For ZrMo2N3 (P6_322), the aim was to find the biaxial strain in the (11-20) plane at which the density came to 8.80 g/cm³, to within 0.02 g/cm³. This was done by calculations with LDA, using VASP. Only the settings -2.4, -1.2, 0, +1.2 and +2.4 % were open to calculation.

Starting at +2.4 %, the calculation gave 8.48 g/cm³. Because stretching a crystal usually lowers its density, and the value up to this point was too low, +1.2 % was taken as the next setting. It yielded 8.59 g/cm³. The last two runs, joined by a straight line, pointed to about -1.1 %. The next run was therefore made at -1.2 %, the nearest setting available, and gave 8.80 g/cm³. The result was therefore close enough to the target of 8.80 g/cm³, and no further runs were made.

The complete record of runs, in the order in which they were made, is given in the following table.

```
strain (%),density (g/cm³)
2.4,8.48
1.2,8.59
-1.2,8.80
```